**A search through crystals that contain magnesium for a given effective hole mass**

The task is to find a crystal among 9 crystals that contain magnesium whose effective hole mass is 0.184 mₑ. A deviation of 0.040 mₑ is allowed. We calculate one candidate after another with HSE06 in the unnamed code. The structures used here come from an earlier relaxation with r2SCAN. We start from known values. The table shows the minimum direct gap of each candidate, taken from earlier calculations.

| candidate | minimum direct gap (eV) |
|---|---|
| La2MgSiO6 (R-3) | 5.6 |
| MgAg2SnS4 (I-42m) | 1.6 |
| SrMgO2 (Cmcm) | 5.2 |
| Mg2Ge2Sb3P (C2) | 1.2 |
| MgSn2Pb3Te6 (C2/m) | 0.9 |
| La2MgHfO6 (R-3) | 6.3 |
| MgAg2SnSe4 (I-42m) | 1.0 |
| MgSnPb2Te4 (P2/m) | 0.7 |
| MgPb2Te2Se (I4/mmm) | 1.5 |

The choice is guided by earlier results for crystals that contain magnesium. In those, the minimum direct gap and the effective hole mass mostly increase together. A larger minimum direct gap therefore points to a larger effective hole mass.

We start with MgSnPb2Te4. The result is 0.072 mₑ. This is too low. So we pick a crystal with a larger minimum direct gap: Mg2Ge2Sb3P, with 1.2 eV. It gives 0.175 mₑ. This crystal meets the tolerance. The search ends after two runs.